# Finding the biaxial strain in the (001) plane that gives W2MoN3 (Imm2) its wanted density

This search targets a density of 13.489 g/cm³, within 0.030 g/cm³, for W2MoN3 (Imm2). The variable is the biaxial strain in the (001) plane, and PBEsol calculations in VASP supply each value. Only the settings -1.2, 0, +1.2 and +2.4 % enter the calculations, so the answer must come from among them.

The first run, at 0 %, gives 13.929 g/cm³. The value so far is too high. Since stretching a crystal usually lowers its density, the search moves to +1.2 %, which gives 13.714 g/cm³. Drawing a straight line through the two latest results puts the target near +2.5 %. At +2.4 %, the closest setting on offer, the result is 13.500 g/cm³. This is within the tolerance of the target value, so the search ends.